At which biaxial strain in the (0001) plane does the strain normal to the plane of SnPb4Se5 (R-3m) reach 0.693 %, within 0.100 %? This is answered with PET-OMAD-S calculations in UPET. Only the following settings can be run: -1, -0.5, +0.5 and +1 %.

We start at +1 % and obtain -1.304 %. The value so far is too low. Since a crystal that is stretched in a plane usually gets thinner across it, the next setting should lie on the side that corrects this, so the next run uses -0.5 %. It gives 0.710 %. That is close enough to the target 0.693 %, and the search ends after two runs. If the runs are interpolated, the value 0.693 % is reached at roughly -0.487 %.